Calculations with r2SCAN, done in the unnamed code, are used to find the pressure at which the change in volume per atom of GaRu (CsCl type) comes to -1.3 %, within a tolerance of 0.1 %. For reference, the available settings are 1.5, 3, 4.5 and 6 GPa, and no others.

The first run, at 6 GPa, gives -2.5 %. Since the first run already used the outermost setting and fell short, only one side of the range is left to try. With 4.5 GPa, the value comes out at -1.9 %.

A straight line through the last two runs reaches the target at about 3.0 GPa. The nearest available setting is 3 GPa, which gives -1.3 %. The result meets the target within the tolerance, which ends the search after three runs.